We searched among 10 crystals of space group Pm for one with a minimum direct gap of 2.89 eV, within 0.09 eV, calculating the minimum direct gap with r2SCAN in GPAW for one candidate at a time. Values of the formation energy for all candidates are available from earlier calculations and are listed below.

| candidate | formation energy (eV/atom) |
|---|---|
| Sc3InO6 | -3.205 |
| K2GeSnBr6 | -1.352 |
| Hf2SiPbO8 | -2.703 |
| Nb2VSbO10 | -2.360 |
| Zn6TeSe3S2 | -0.829 |
| Al3InPN3 | -0.881 |
| Sc4AlIn3N8 | -1.167 |
| TaNbSb2O10 | -2.198 |
| Hg2Pb6Se5S3 | -0.554 |
| Cd6TeSe3S2 | -0.728 |

Among crystals of space group Pm, earlier results indicate that a higher formation energy is mostly accompanied by a smaller minimum direct gap. This relation was used to select the next candidate. The initial calculation, for Zn6TeSe3S2, gives 1.48 eV. As the value lies below the target, the search continued with TaNbSb2O10, which has a lower formation energy of -2.198 eV/atom and gives 2.87 eV. This crystal is therefore the one sought, and the search ended after two runs.